# Finding the share of As replaced by P at which Al5Sb2As3 (C2) reaches a target mean nearest-neighbour distance

In this protocol the share of As replaced by P is varied until the mean nearest-neighbour distance of Al5Sb2As3 (C2), calculated with MACE-MPA-0 in MACE, matches 2.4464 Å within 0.0040 Å. Only the settings 0, 33.3, 66.7 and 100 % are admissible in the runs, which means that the search proceeds over these values alone.

At 100 %, the starting point of the search, the result is 2.4368 Å. The extreme setting used in the first run produced a value that was too low, which leaves only one side of the range open. The run with 66.7 % follows and gives 2.4465 Å. That is close enough to the target, so the search stops at this point, having taken two runs. From interpolation between the runs, a value of exactly 2.4464 Å corresponds to a setting of about 67.0 %.